In this section I look among 14 crystals that contain germanium for one whose band gap is 2.081 eV, to within 0.070 eV. Each candidate was calculated in turn with PBEsol, using SIESTA. The atomic positions and cell shapes are those obtained by an earlier relaxation with HSE06. The following table shows the mean atomic mass for each candidate, known in advance.

\begin{tabular}{lrr}
\hline
candidate & structure & mean atomic mass (u) \\
\hline
NbCoGe & half-Heusler & 74.82 \\
Nb4Co4Si3Ge & P-43m & 63.69 \\
CdAg2GeS4 & Pmn2\_1 & 66.13 \\
Ge2Bi2O7 & Fd-3m & 61.38 \\
ZnCu2GeS4 & I-42m & 49.17 \\
Ge3N4 & P6\_3/m & 39.13 \\
ZnCu2GeS4 & P1 & 49.17 \\
Ge3PbTe4 & Pm & 116.94 \\
GeC & P6\_3mc & 42.32 \\
Cd2Ag4GeSnS8 & Pm & 69.01 \\
GeSiC2 & Cm & 31.18 \\
Nb2Co2SiGe & P-4m2 & 67.40 \\
Ge3PbTe4 & Cm & 116.94 \\
Ge3PbTe4 & R3m & 116.94 \\
\hline
\end{tabular}

My choice is guided by earlier results for crystals that contain germanium, in which those with a higher mean atomic mass mostly show a smaller band gap.

1. A first calculation, for Ge3PbTe4 (R3m), gives 0.544 eV.
2. This is too low, so I turned to a crystal with a lower mean atomic mass: ZnCu2GeS4 (I-42m), whose mean atomic mass is 49.17 u. It gives 0.688 eV.
3. Since the value falls short of the target, the next candidate should have a lower mean atomic mass. I chose Ge3N4 (39.13 u) and obtained 2.277 eV.
4. The straight line through the previous two points meets the target at a mean atomic mass near 40.37 u. I chose GeC, at 42.32 u, as the nearest remaining candidate and found 2.106 eV.

With this, I have found the crystal sought. The search took four runs.